**Finding a crystal with a given band gap among crystals that contain zirconium**

Of 15 crystals that contain zirconium, which reaches a band gap of 4.94 eV (tolerance 0.08 eV)? Each candidate is calculated in turn with G0W0@r2SCAN in VASP. Geometries come from an earlier relaxation with HSE06.

The table gives the known mean atomic mass of each candidate.

| candidate | structure | mean atomic mass (u) |
|---|---|---|
| ZrSnO4 | Pmmn | 45.66 |
| Zr2HfTiO8 | C222 | 44.73 |
| ZrO2 | P2_1/c | 41.07 |
| Zr2SiGeO8 | I-4m2 | 34.26 |
| ZrSnO4 | P-4m2 | 45.66 |
| Ca2ZrO4 | I4/mmm | 33.63 |
| SrZrAl2O6 | R32 | 32.88 |
| ZrO2 | rutile | 41.07 |
| Zr3TiO8 | I-42m | 37.46 |
| ZrSn3O8 | Immm | 47.95 |
| Zr2HfTiS8 | C222 | 55.44 |
| ZrTiO4 | I-4m2 | 33.85 |
| ZrSnO4 | I4_1md | 45.66 |
| ZrAl2PbO6 | R32 | 44.84 |
| BaZrAl2O6 | R32 | 37.85 |

Guide for the search: in crystals that contain zirconium, earlier results pair a higher mean atomic mass mostly with a smaller band gap.

First candidate: ZrSnO4 (Pmmn), with a band gap of 3.70 eV.

Being below the target, this result points to a crystal with a lower mean atomic mass. ZrO2 (P2_1/c), whose mean atomic mass is 41.07 u, gives 5.31 eV.

Since the value is above the target, Zr2HfTiO8 follows, with its higher mean atomic mass of 44.73 u. It gives 4.98 eV.

The target was 4.94 eV, and this crystal meets it. Search stopped after three runs.